# Tuning the electronic permittivity of SnSiO4 (Cmmm) by biaxial strain in the (001) plane

We want to find the biaxial strain in the (001) plane at which SnSiO4 (Cmmm) has an electronic permittivity of 4.124, within 0.007. The runs are done with PBEsol, using VASP 6.6.1. It is worth stating the constraint explicitly: the only settings available for runs are 0, +1, +2 and +3 %.

A first run at 0 % yields 4.080. The first run used a setting at one end of the available range, and its value came out too low. Only settings on one side remain, so the next run uses +2 %. It gives 4.173.

A linear estimate from the last two runs puts the target at roughly +0.9 %. The nearest setting is +1 %, which gives 4.124. With this the target of 4.124 is reached within the tolerance, and the search ends after three runs.